Using LDA in CP2K 2026.2, I searched for the biaxial strain in the (0001) plane at which the calculated volume per atom of Al2Ge2Te5 (P-3m1) equals 26.68 Å³ to within 0.07 Å³. Calculations can be carried out only at the following settings: -2.4, -1.2, 0, +1.2 and +2.4 %.

I began at 0 % and obtained 25.99 Å³. It is known that stretching a crystal usually gives it more volume. As my value so far was too low, I moved to +1.2 %, where the calculation gave 26.33 Å³. From a linear estimate through the last two points, the target should lie at roughly +2.4 %. I chose +2.4 % as the nearest available setting, which gave 26.65 Å³. This is close enough to 26.68 Å³ to fall within the tolerance, so no further runs were needed.